Our goal is a crystal with a density of 10.955 g/cm³, allowing 0.200 g/cm³ either way. There are 9 crystals that contain tin to choose from, and each calculation, done with PBEsol in VASP, covers one of them. We already know the mean atomic mass of every candidate, as listed below.

```
candidate            mean atomic mass (u)
ZrGe2SnO6 (I4mm)                    45.12
Sc3Cd2AgSn3 (Amm2)                  91.52
Ti2Si3Sn2C3 (P3m1)                  45.34
Hf3SnSe8 (P-4)                     107.16
Ni2AuSn3 (P6_3/mmc)                111.75
Li4SnH4 (I4/m)                      16.72
CoCuSn2 (P-6m2)                     89.97
Sr3HfSn2O9 (Cmmm)                   54.85
CuAu3Sn4 (C2/m)                    141.16
```

This trend holds for crystals that contain tin in earlier results: a higher mean atomic mass mostly comes with a higher density. It helps us decide which candidate to try. First up is Li4SnH4, with a result of 2.691 g/cm³. This is too low, so a crystal with a higher mean atomic mass is chosen next: CuAu3Sn4, with a mean atomic mass of 141.16 u. It gives 10.931 g/cm³. The result is close enough, so the search can stop here with this crystal.